Which pressure gives BPO4 (I-4) an isotopically pure lattice thermal conductivity at 300 K of 52 W/(m K), within 1 W/(m K)? Calculations with PBEsol in VASP settle this. We can run the calculations only at 0, 1.5, 3 and 4.5 GPa.

We begin with 0 GPa, which gives 48 W/(m K).

Our first run sits at an extreme setting, and its value comes out too low. Only settings on one side remain, so we try 1.5 GPa next, which gives 52 W/(m K). This meets the target of 52 W/(m K) within the tolerance, which ends the search after two runs.